At which biaxial strain in the (001) plane does the strain normal to the plane of MgHgS2 (P-4m2) reach -3.5 %, within 0.3 %? Calculations with PBE+D3 in SIESTA answer this. Only the settings -2, -1, +1 and +2 % are available for a run, and the search stays within them.

Starting at -1 %, we find 1.8 %.
So far the value is too high. We know that a crystal that is stretched in a plane usually gets thinner across it. This points to +2 % as the next setting, and it yields -3.5 %.
With this value inside the tolerance, no further run is needed.